### Mean nearest-neighbour distance of Li2AuSn (F-43m) as a function of pressure

This section finds the pressure giving Li2AuSn (F-43m) a mean nearest-neighbour distance of 2.8309 Å, within 0.0040 Å, using PET-OMat-S calculations in UPET 0.3.1. The permitted settings are 0, 1.5, 3, 4.5 and 6 GPa. No other values can be requested.

The search starts at 1.5 GPa, which gives 2.8069 Å. The current value is too low. Since pressure usually brings the atoms closer together, the next setting is 0 GPa, which gives 2.8299 Å. This value meets the target within the tolerance, and the search is finished after two runs.